Goal: find among 11 films that contain boron a crystal whose electron affinity is 4.764 eV, within 0.080 eV. Each candidate was calculated separately with PBEsol in VASP. Before these calculations, all structures had already been relaxed with PBE.

Earlier calculations had given the band gap for every candidate, as shown in the following table.

| candidate | crystal structure | film | band gap (eV) |
|---|---|---|---|
| LiBC5(010) | Amm2 | 7.6 Å | 0.568 |
| In2BAs3(11-20) | P3m1 | 8.1 Å | 0.578 |
| In2BSb2P(11-20) | P3m1 | 8.4 Å | 0.289 |
| B6As2PN3(10-10) | P31m | 8.9 Å | 0.301 |
| NbBO4(110) | I4_1/amd | 8.9 Å | 2.559 |
| BN(11-20) | wurtzite | 6.4 Å | 3.535 |
| Sr2MgB2O6(100) | C2/m | 12.0 Å | 3.364 |
| AlBPN(11-20) | P3m1 | 6.3 Å | 1.836 |
| B2SbAs(11-20) | P3m1 | 7.1 Å | 0.725 |
| BAs(110) | zinc blende | 10.2 Å | 0.348 |
| BP(11-20) | R-3m | 8.1 Å | 0.278 |

Earlier results for films that contain boron showed that those with a larger band gap mostly have a smaller electron affinity. This guided the choice of candidates.

First calculated was BP(11-20), with an electron affinity of 5.096 eV.

Since the result was too high, we chose In2BAs3(11-20), with a larger band gap (0.578 eV). Its result was 4.205 eV.

A linear estimate gave about 0.390 eV for the band gap. The closest candidate left was BAs(110), with 0.348 eV, and it came out at 4.833 eV.

This crystal met 4.764 eV, which ended the search after three runs.